Which of 9 films with (100) faces has an ionisation energy of 5.7 eV, within 0.1 eV? The candidates were calculated one at a time with PBEsol in GPAW to answer this.

The table below lists the band gap of each candidate, as known from earlier calculations.

| candidate | crystal structure | film | band gap (eV) |
|---|---|---|---|
| GaInTe5(100) | I-4 | 15.9 Å | 0.905 |
| Al2InP3(100) | I-4m2 | 7.9 Å | 1.181 |
| NaZnP(100) | P4/nmm | 12.0 Å | 0.757 |
| PbBrF(100) | P4/nmm | 10.4 Å | 2.747 |
| Ga2InSbAs2(100) | Imm2 | 8.4 Å | 0.833 |
| ScAlAsP(100) | Pmn2_1 | 6.1 Å | 0.834 |
| Sc2GeTe4(100) | I-4m2 | 8.8 Å | 0.470 |
| BPS4(100) | I-4 | 13.2 Å | 2.178 |
| ZrO2(100) | P2_1/c | 5.1 Å | 3.350 |

For films with (100) faces, previous results indicate that the ionisation energy is mostly higher when the band gap is larger, and the search made use of this.

The search begins with NaZnP(100), which gives an ionisation energy of 3.7 eV.

Since the result lies below the target, the next candidate has a larger band gap. It is PbBrF(100), at 2.747 eV, and it gives 6.1 eV.

A linear estimate from the two latest results places the target near a band gap of 2.415 eV, so BPS4(100), whose band gap of 2.178 eV is the closest among those remaining, is next. It gives 5.6 eV.

This crystal meets the target within the tolerance and ends the search.